**Adjusting biaxial strain in the (100) plane to reach a chosen minimum direct gap in Si2SnO6 (C222)**

Goal: a minimum direct gap of 3.304 eV (within 0.020 eV) for Si2SnO6 (C222), to be reached by adjusting the biaxial strain in the (100) plane. All runs used PBE in VASP 6.6.1. Settings available for the runs: -1.5, 0, +1.5 and +3 %. Nothing in between could be run.

First run at 0 %: 3.174 eV.

Too low. With only one point the direction was not known, so a second run followed at +1.5 %, giving 3.024 eV.

From a straight line through the last two points, the target lay at about -1.3 %. At -1.5 %, the nearest available setting, the result was 3.295 eV.

The search ended here, since the result was inside the tolerance. Total: three runs.